The share of Ga replaced by Al required for a set lattice parameter a in Ga2In3P5 (I-4m2)

Which share of Ga replaced by Al gives Ga2In3P5 (I-4m2) a lattice parameter a of 5.7162 Å, to within 0.0005 Å? Calculations with HSE06 in VASP 6.6.1 are used to find out. Consider only 0, 25, 50, 75 and 100 %, since runs at any other setting are not possible here.

Start with 50 %. The result is 5.7109 Å.

The first value lies below the target. A second run at 25 % is needed to find the direction, and it yields 5.7077 Å.

The line through the two most recent results meets the target at roughly 91 %. Rounded to an available setting, this is 100 %, giving 5.7162 Å.

Since this agrees with the target 5.7162 Å within the tolerance, the search stops here.